Among 15 films with (0001) faces, one with an ionisation energy of 7.784 eV ± 0.200 eV is to be found. HSE06@PBE calculations in GPAW 26.7.0 are made for one candidate at a time. The crystal structures had been relaxed with PBEsol before these calculations. Values of band gap, known for each candidate from previous calculations, are summarised in the following table.

```
candidate       crystal structure                              film  band gap (eV)
Mg2Pt3O8(0001)               R-3m                             4.8 Å            3.4
Si3F(0001)                      –  10 Å, H-capped, F at the surface            1.3
SiGe(0001)                   R-3m                   6.4 Å, H-capped            2.1
GaInO3(0001)                  R-3                             4.7 Å            2.9
Ga3NO3(0001)               P6_3/m                             6.2 Å            3.0
GeO2(0001)                 P3_221                            19.0 Å            5.3
Al2O3(0001)                  R-3c                            17.4 Å            6.6
YGa3O6(0001)                    –             9 Å, Y at the surface            2.8
Si2SeO3(0001)                   –            7 Å, Se at the surface            3.5
Bi2O3(0001)                  R-3c                             6.9 Å            3.2
Sr3GaN3(0001)              P6_3/m                            13.4 Å            1.6
Sn3N4(0001)                P6_3/m                             3.4 Å            2.2
Y2O3(0001)                  P-3m1                             5.8 Å            5.6
Rb3Sb(0001)              P6_3/mmc                             5.6 Å            0.8
C(0001)                  P6_3/mmc                  14.6 Å, H-capped            3.0
```

The candidates were chosen with the help of a trend seen in earlier results for films with (0001) faces: where the band gap is larger, the ionisation energy is mostly higher as well.

A first calculation for C(0001) yields 3.683 eV. The result is below the target. Al2O3(0001), whose band gap is larger (6.6 eV), is calculated next, and 7.904 eV is obtained. Al2O3(0001) meets the target with 7.904 eV, after two runs.